### Search over biaxial strain in its plane for the target minimum direct gap of GeSnSb4Te8 (single layer)

For GeSnSb4Te8 (single layer), we vary the biaxial strain in its plane and calculate the minimum direct gap with HSE06 in VASP until it meets 0.970 eV, within 0.006 eV. All calculations use structures relaxed beforehand with PBEsol. For this question, the workflow performs runs at 0, +1, +2 and +4 % and at no intermediate setting.

A first run at 0 % returns 1.024 eV. The first run uses a setting at the end of the available range and gives a value that is too high. Only settings on one side remain, so the next run uses +1 %, which gives 0.974 eV. With the result inside the tolerance around the target of 0.970 eV, the search finishes after two runs.